The biaxial strain in the (0001) plane at which the minimum direct gap of LaLuO3 (P3m1) reaches 5.989 eV within 0.004 eV is sought. It is determined by HSE06@PBE calculations with GPAW 26.7.0. The crystal structures were relaxed with PBE before these calculations. Results can be obtained at 0, +0.5, +1 and +1.5 % and at no intermediate or additional settings.

A first run is made at 0 %, giving 6.039 eV. A result above the target was obtained at the very first setting, which lay at one end of the range. Only one direction was therefore left open, and +0.5 % was run next, giving 6.015 eV.

Linear estimation from the last two runs gives about +1.04 %. The run is made at +1 %, the closest available, with the result 5.989 eV. This result lies within the tolerance of the target value, so no further runs were made.